I want the net spin moment per atom of TiN (WC type) to come to −0.003 μB, within 0.008 μB, and I search for the thickness of a film with (11-20) faces that achieves this with PBEsol calculations in VASP. I can only run the calculations at 5.7, 7.2, 8.6 and 10.1 Å, so the answer must be picked from these settings.

Starting at 5.7 Å, I obtain 0.159 μB. Because the first setting was already the last one available in its direction, a value that is too high leaves me with one side to search. I pick 8.6 Å and obtain 0.033 μB. Still not far enough, although the direction is right. The run at 10.1 Å gives 0.001 μB. This meets the target of −0.003 μB within the tolerance, and the search stops.